The aim was a mean nearest-neighbour distance of 2.4321 Å for Ga4Se3S (R3m), within 0.0010 Å, by varying the biaxial strain in the (0001) plane. Calculations used PBE+D3(BJ) in VASP. Only -1.6, -0.8, 0, +0.8 and +1.6 % are available as settings for the runs.

A first calculation at 0 % yields 2.4359 Å. It is known that stretching a crystal usually moves its atoms apart. The result so far was too high, so the next setting was −0.8 %. This gave 2.4300 Å. −0.8 % and 0 % are adjacent settings, and the target of 2.4321 Å falls between their results. Neither result lies within the tolerance. The search therefore ends without a match. The nearest result is 2.4300 Å, from −0.8 %. By linear interpolation, the target would be reached near −0.52 %.